Searching crystals of space group Pmma for a crystal of given density of states near the Fermi level

I looked for a crystal among 12 crystals of space group Pmma whose density of states near the Fermi level is 0.94 states/eV per atom to within 0.03 states/eV per atom, computing one at a time with r2SCAN in VASP. The mean nearest-neighbour distance of every candidate is already known from previous calculations:

```
candidate  mean nearest-neighbour distance (Å)
Pt2SiGe                                  2.465
NbRh                                     2.742
NbMoN2                                   2.200
Pd2SiGe                                  2.513
ZrPtSi2                                  2.551
YInCo2                                   2.597
TiPtSi2                                  2.526
AgMo                                     2.669
NbWCO                                    2.114
CoMo                                     2.572
Si3C                                     1.998
HfPtSi2                                  2.545
```

The choice uses a trend from earlier results for crystals of space group Pmma: where the mean nearest-neighbour distance is larger, the density of states near the Fermi level is mostly higher too.

1. YInCo2 goes first and gives a density of states near the Fermi level of 0.68 states/eV per atom.
2. Fell short. Next, NbRh, whose mean nearest-neighbour distance is larger at 2.742 Å, gives 0.95 states/eV per atom.

This crystal fits, so the search stops.